For GaN (zinc blende), the question is which biaxial strain in the (001) plane brings the minimum direct gap to 1.64 eV, within 0.02 eV. This is answered by calculations with LDA in Quantum ESPRESSO. The crystal structures had been relaxed with PBEsol before these calculations. Runs are limited to 0, +0.8, +1.6 and +2.4 %, and no intermediate settings are available.

Starting at 0 %, we obtain 1.79 eV. A value that is too high at the outermost setting leaves only one direction for the search. The next run therefore used +0.8 %, and the value obtained was 1.69 eV.

The direction was correct, but the step was not large enough, so a run at +1.6 % follows. It yields 1.60 eV. The settings +0.8 % and +1.6 % are neighbours, and their results bracket the target of 1.64 eV. Neither result is within the tolerance, so no setting satisfies the search. The best available is +1.6 %, which gives 1.60 eV, while a linear estimate places the target at about +1.24 %.